This workflow searches for the shear strain between [1-100] and [0001] that brings the minimum direct gap of BN (wurtzite) to 10.857 eV (tolerance 0.006 eV). Each run is a GLLB-SC calculation in GPAW. Structural relaxation was carried out separately, using PBEsol, before the properties were calculated. Only the settings 0, +1.5, +3 and +4.5 % are available for runs in this workflow.

The first run, at 0 %, gives 10.871 eV. The first run used a setting at the end of the available range, and its result was too high. Only settings on one side therefore remain, and the next to try is +3 %, which gives 10.799 eV. The runs at 0 % and +3 % fall on either side of the target. A run at +1.5 %, which lies between them, yields 10.856 eV. That is within the tolerance of the target value, and no further runs are needed.

A complete list of the runs, in chronological order, is given below.

```
strain (%)  minimum direct gap (eV)
0                            10.871
3                            10.799
1.5                          10.856
```